Finding the biaxial strain in the (100) plane that gives TiTa2W3 (P2/m) a target volume per atom

We want the volume per atom of TiTa2W3 (P2/m) to come to 16.94 Å³, give or take 0.03 Å³, and we look for the biaxial strain in the (100) plane that does this. Each run is an optB88-vdW calculation in SIESTA 5.4.2. Our choice is restricted to -1.2, 0, +1.2 and +2.4 %, because these are the only settings at which a run can be done.

At 0 %, the starting point, the result is 16.75 Å³. The value so far is too low. Since stretching a crystal usually gives it more volume, the next run uses +2.4 %, which gives 17.16 Å³. From the last two runs, a straight line suggests +1.1 %. We take the nearest available setting, +1.2 %, and obtain 16.94 Å³. This matches the target of 16.94 Å³ within the tolerance, so the search stops after three runs.